The aim here is to find the share of W replaced by Ta for which WN (WC type) has a volume per atom of 10.38 Å³, to within 0.04 Å³. Calculations were carried out with VASP 6.6.1 at the PBEsol level. Runs are available at 0, 33.3, 66.7 and 100 % and at no other settings.

The initial setting of 66.7 % results in 10.45 Å³. This is too high, and since a single run does not indicate which direction to take, a second run was performed at 33.3 %. It gives 10.27 Å³. No available setting meets the tolerance. The target, 10.38 Å³, lies between the results for the neighbouring settings 33.3 % and 66.7 %, of which 66.7 % comes closer, at 10.45 Å³. Interpolating linearly between them places the target at approximately 54 %.